Among 11 crystals that contain titanium, the aim is to find one with a density of states near the Fermi level of 1.9 states/eV per atom, within 0.1 states/eV per atom, calculating one candidate at a time with BEEF-vdW in VASP 6.6.1. For each candidate, the mean nearest-neighbour distance is already known from earlier calculations and is given in the following table.

```
candidate  structure  mean nearest-neighbour distance (Å)
TiCu2           Cmcm                               2.6066
TiTa          P4/nmm                               2.8359
HfTi3N4       I4/mmm                               2.1591
Ti3Co4        I4/mmm                               2.5422
TiWSi2Ge2       F222                               2.5543
TiTaRu2      Heusler                               2.7148
Ti3Co2Cu      P4/mmm                               2.5929
Ti3Pd2        I4/mmm                               2.6879
TiNbAlW         P4mm                               2.7675
Ti3NiS6          R-3                               2.4105
TiCu2         P6/mmm                               2.5057
```

For crystals that contain titanium, earlier results indicate that a larger mean nearest-neighbour distance usually comes with a higher density of states near the Fermi level. The search uses this as a guide.

The first candidate is TiWSi2Ge2, with a density of states near the Fermi level of 0.4 states/eV per atom.

Next comes TiNbAlW, chosen for its larger mean nearest-neighbour distance of 2.7675 Å because the last result was too low, and it yields 0.6 states/eV per atom.

With the value too low, TiTa follows, having a larger mean nearest-neighbour distance of 2.8359 Å. It gives 1.9 states/eV per atom.

With this result inside the tolerance, the search among crystals ends after three runs.